The question was at which share of Ge replaced by Si the volume per atom of BeGeAsP (Pm) reached 18.29 Å³, within 0.05 Å³. We answered it with SevenNet-0 calculations in SevenNet. The answer had to come from runs at 0, 25, 50 and 75 %. Those were the only settings allowed.

We started at 50 %. The result was 18.41 Å³. This was too high. With one run only, the direction was unknown. A run at 0 % gave 18.90 Å³.

We had gone the wrong way. We turned back and ran at 75 %. It gave 18.15 Å³. Results for the neighbouring settings 50 % and 75 % bracketed the target of 18.29 Å³. Neither was close enough. The best was 50 %, with 18.41 Å³. A straight line between the two results hit the target at about 62 %. No setting was found.